Sought: the pressure at which AlB5N6 (Amm2) has a lattice parameter b of 2.5809 Å, within 0.0010 Å. Calculated with rev-vdW-DF2 in VASP 6.6.1. Calculations can be run at 0, 2, 4 and 8 GPa only.

Starting at 0 GPa gives 2.5930 Å. So far the result is too high, and because pressure usually shortens the lattice parameters, the search moves to 4 GPa: 2.5816 Å. This meets the target within the tolerance. The search ends after two runs.